The search looks for the biaxial strain in its plane that brings the ionisation energy of CrBrO (single layer) to 6.07 eV within 0.02 eV, using PBE+U calculations in SIESTA. Runs are possible only at -3, -1.5, 0, +1.5 and +3 %.

The search starts at −3 % with a result of 5.94 eV. The value from the first run, made at an end of the range, is too low. The settings left all lie on one side. The next run uses −1.5 % and yields 6.08 eV. This is within the tolerance, so the search ends.